The task was to find which of 8 crystals that contain cobalt had a density of 8.87 g/cm³, within 0.30 g/cm³. The density was calculated with PBEsol in VASP for one candidate at a time. The following table lists the mean atomic mass, already known for each candidate.

| candidate | structure | mean atomic mass (u) |
|---|---|---|
| Co6PdRu | Pmm2 | 70 |
| CoWP | Pnma | 91 |
| Co2NCl | P-4m2 | 42 |
| BaCo3O4 | Cmmm | 47 |
| CoIr | C2/m | 126 |
| CoNiSe3 | R-3 | 71 |
| Nb2Co7WMo3 | R3m | 82 |
| FeCo3Ni | Cm | 58 |

Previous results for crystals that contain cobalt pointed to a higher density in those with a higher mean atomic mass, and this served as the guide for the search.

The calculation for the first candidate, BaCo3O4, gave 5.48 g/cm³. Because the last result was too low, CoNiSe3, with a higher mean atomic mass of 71 u, was calculated next and gave 7.20 g/cm³. A straight line through the last two results put the target at a mean atomic mass of about 94 u. Of the candidates left, CoWP came nearest, at 91 u, and it gave 12.78 g/cm³. From the last two results, a linear estimate pointed to a mean atomic mass of about 77 u. Among the remaining candidates, Nb2Co7WMo3 was closest, with 82 u, and its result was 10.88 g/cm³. The search was closed after four runs without a result. Judging by the computed values and the rule used to choose candidates, the wanted mean atomic mass lay between 71 u and 82 u. None of the untried candidates had a mean atomic mass in that interval. CoNiSe3's value of 7.20 g/cm³ was the closest one reached.